**Crystals that contain indium: locating a crystal with a prescribed minimum direct gap**

From 14 crystals that contain indium, a crystal with a minimum direct gap of 2.679 eV, within 0.090 eV, was sought. Each candidate was calculated individually with WC in GPAW. Prior to these calculations, the structures were relaxed with PBE. The following table gives the mean atomic mass of each candidate, which was available beforehand.

| candidate | mean atomic mass (u) |
|---|---|
| AlInO3 (Cc) | 37.96 |
| In2O3 (C2/m) | 55.53 |
| ScInO3 (R32) | 41.55 |
| Sc2GaInCd2O8 (C2/m) | 44.80 |
| Ga2InBN4 (Cm) | 40.14 |
| YScInN3 (P3m1) | 48.45 |
| CsInCl2 (Cmcm) | 79.66 |
| ScGaIn2N4 (P3m1) | 50.04 |
| Al2Ga3InN6 (Cm) | 38.50 |
| Al2Ga3InP6 (Pm) | 46.98 |
| ScIn3O6 (Cm) | 48.54 |
| Ga3In2P5 (Imm2) | 59.37 |
| ScAlIn2O6 (R3) | 39.76 |
| Sc3InO6 (Cm) | 34.57 |

For crystals that contain indium, previous results indicated that a higher mean atomic mass was mostly accompanied by a smaller minimum direct gap. This trend was used to choose the next candidate.

A first calculation for Sc2GaInCd2O8 yielded a minimum direct gap of 1.794 eV.

The result was too low, so a crystal with a lower mean atomic mass was chosen next: Sc3InO6, with a mean atomic mass of 34.57 u. It gave 3.432 eV.

According to a linear estimate, the target corresponded to a mean atomic mass of about 39.27 u. The next candidate was ScAlIn2O6 (39.76 u), which gave 2.631 eV.

This value agreed with the target of 2.679 eV within the tolerance, and the crystal was taken as the one sought.